One candidate at a time, r2SCAN+SOC calculations in the unnamed code give the mean nearest-neighbour distance of 8 crystals that contain iridium until one reaches 2.640 Å, within 0.010 Å. For all candidates, the mean atomic mass is available beforehand:

| candidate | mean atomic mass (u) |
|---|---|
| TiZnIr2 (Heusler) | 124.4 |
| PdIrGe2 (P2_1/c) | 111.0 |
| CeIr5 (P6/mmm) | 183.5 |
| ZnGaCuIr (I-4m2) | 97.7 |
| RhIrMo6 (P-4m2) | 108.9 |
| IrGeP (Pmn2_1) | 98.6 |
| Ba2IrO4 (I4/mmm) | 75.8 |
| RhIrWMo (Pmmm) | 143.7 |

The choice rests on earlier results for crystals that contain iridium. There, the mean nearest-neighbour distance is mostly larger where the mean atomic mass is higher.

Starting with PdIrGe2 gives 2.467 Å. Below target, so RhIrWMo is chosen for its higher mean atomic mass of 143.7 u. It yields 2.745 Å. A straight line through the last two results puts the target at a mean atomic mass of about 131.3 u. Closest among those left is TiZnIr2 (124.4 u), which gives 2.633 Å. That matches 2.640 Å within the tolerance, so this is the crystal.